# Crystals that contain hafnium with a desired bulk modulus

PET-OMat-S calculations in UPET 0.3.1, one candidate at a time, are used to find which of 9 crystals that contain hafnium reaches a bulk modulus of 185.69 GPa within 3.00 GPa.

Previously calculated formation energies of the candidates are given below.

\begin{tabular}{lrr}
\hline
candidate & structure & formation energy (eV/atom) \\
\hline
HfSi3C4 & P3m1 & -0.11 \\
HfTa2C3 & Cmcm & -0.79 \\
HfNi4Sn & F-43m & -0.39 \\
Hf3TiMo8 & P-4m2 & -0.12 \\
Hf2NbCN2 & P3m1 & -1.37 \\
Hf2VC3 & Immm & -0.73 \\
Zr2HfTiN4 & Pmm2 & -1.72 \\
Zr4HfC2N3 & R-3m & -1.51 \\
Hf3Al2W3C4 & P-3m1 & -0.46 \\
\hline
\end{tabular}

Guided by earlier results, in which crystals that contain hafnium with a higher formation energy mostly show a lower bulk modulus, the search proceeds accordingly.

1. The first candidate, HfTa2C3, gives 284.19 GPa.
2. Since the value lies above the target, we turn to HfSi3C4, whose formation energy is higher at -0.11 eV/atom. It gives 178.54 GPa.
3. The linear estimate is a formation energy of about -0.16 eV/atom. Hf3TiMo8, whose formation energy is -0.12 eV/atom, comes nearest and gives 196.64 GPa.

No untried candidate has a formation energy between -0.12 eV/atom and -0.11 eV/atom, the interval implied by the results so far and by the rule guiding the search. The search therefore ends without a match. The closest result is 178.54 GPa, for HfSi3C4.